Which of 13 films that contain gallium has an electron affinity of 3.910 eV, within 0.030 eV, is determined by calculating the electron affinity of one candidate at a time with PBE+D3(BJ) in SIESTA 5.4.2. Geometries were taken from a prior relaxation with PBE. Earlier calculations give the following values of band gap for the candidates.

<table>
<tr><th>candidate</th><th>crystal structure</th><th>film</th><th>band gap (eV)</th></tr>
<tr><td>AlGa2Sb2As(010)</td><td>Imm2</td><td>4.3 Å</td><td>1.2</td></tr>
<tr><td>Ga2TeS2(100)</td><td>I4_1md</td><td>7.2 Å</td><td>2.0</td></tr>
<tr><td>GaInAs2(11-20)</td><td>R3m</td><td>10.6 Å</td><td>0.8</td></tr>
<tr><td>Al2Ga3Sb5(100)</td><td>I-4m2</td><td>4.4 Å</td><td>1.1</td></tr>
<tr><td>GaIn2As2N(100)</td><td>I-4m2</td><td>4.0 Å</td><td>0.3</td></tr>
<tr><td>AlGa2As2P(11-20)</td><td>P3m1</td><td>4.0 Å</td><td>1.9</td></tr>
<tr><td>Al3Ga2As5(100)</td><td>I-4m2</td><td>8.1 Å</td><td>1.2</td></tr>
<tr><td>AlGaCu2O4(11-20)</td><td>P-3m1</td><td>4.4 Å</td><td>0.9</td></tr>
<tr><td>AlGaPN(11-20)</td><td>R3m</td><td>7.1 Å</td><td>1.0</td></tr>
<tr><td>Ga2In3As3P2(11-20)</td><td>R3m</td><td>8.4 Å</td><td>1.2</td></tr>
<tr><td>Al2Ga3As4P(11-20)</td><td>R3m</td><td>8.1 Å</td><td>1.2</td></tr>
<tr><td>Al3GaAs3P(11-20)</td><td>R3m</td><td>4.0 Å</td><td>2.0</td></tr>
<tr><td>Ga4InSb5(11-20)</td><td>R3m</td><td>8.9 Å</td><td>0.7</td></tr>
</table>

Among films that contain gallium, a larger band gap has in earlier results mostly gone with a smaller electron affinity, and the choice is made accordingly. The first candidate is Al2Ga3Sb5(100), with a calculated electron affinity of 3.696 eV. The result is too low. The next candidate therefore has a smaller band gap: GaInAs2(11-20), at 0.8 eV, which gives 3.987 eV. The last two results, taken on a straight line, reach the target at a band gap of approximately 0.9 eV. The candidate closest to this value is AlGaCu2O4(11-20) (0.9 eV), for which the result is 3.905 eV. This meets the target within the tolerance, and the crystal sought is thus identified.